The question is at which pressure the refractive index at 589 nm of SnS2 (P6_3mc) reaches 3.125, within 0.030. Calculations with r2SCAN+D3(BJ) in VASP 6.6.1 answer it. Runs are available only at the following settings: 0, 2, 4, 6 and 8 GPa.

The first run, at 0 GPa, gives 3.041.

The opening run used the extreme setting at one end. Its value lay below the target. The remaining candidates all lie on one side of it. Of these, 4 GPa comes next. It yields 3.260.

Drawing a straight line through the last two results gives about 1.5 GPa. The closest setting available is 2 GPa. It yields 3.174.

Between 0 GPa and 2 GPa there is no further setting. Their results enclose the target of 3.125. Each misses the tolerance. The best available result is 3.174, from 2 GPa. Interpolating linearly gives about 1.3 GPa for the target.